Target density of states near the Fermi level among crystals of space group P-6m2

Using PBEsol in VASP 6.6.1, I calculate the density of states near the Fermi level of 11 crystals of space group P-6m2 one at a time until one gives 0.243 states/eV per atom within 0.040 states/eV per atom. The mean atomic mass of each candidate is already known and is listed below.

| candidate | mean atomic mass (u) |
|---|---|
| ScVInC | 56 |
| Pd4GeSn | 103 |
| Na6SiSe | 31 |
| PtIr9 | 193 |
| ZnCdAsCl | 72 |
| IrRu5 | 116 |
| Pd4GePb | 118 |
| Fe6NiPt | 74 |
| GaInN2 | 53 |
| NbAlWC | 79 |
| Mn4AlGaC2 | 43 |

Earlier results for crystals of space group P-6m2 show that those with a higher mean atomic mass mostly have a higher density of states near the Fermi level. I used this to choose among the candidates. The first candidate is Mn4AlGaC2, with a density of states near the Fermi level of 0.630 states/eV per atom. That is too high, so I take a crystal with a lower mean atomic mass next: Na6SiSe, with 31 u. It gives 0.270 states/eV per atom. So this crystal is the one I was looking for, found after two runs.